### Search over pressure for a target lattice parameter a in SiO2 (I-42d)

This section determines the pressure that gives SiO2 (I-42d) a lattice parameter a of 4.9058 Å, within 0.0400 Å, from PBEsol calculations in Quantum ESPRESSO. The available settings are limited to 0, 2, 4 and 8 GPa.

At 0 GPa, the first calculation yields 4.9785 Å. So far the result is too high. From physics, pressure usually shortens the lattice parameters. This points to 4 GPa, and the run gives 4.6274 Å.

We narrow the range between 0 GPa and 4 GPa with a run at 2 GPa, which yields 4.7878 Å. None of the available settings gives a result within the tolerance. The results for the neighbours 0 GPa and 2 GPa enclose the target of 4.9058 Å, and 0 GPa lies nearest with 4.9785 Å. Interpolating linearly between them gives roughly 0.8 GPa for the target.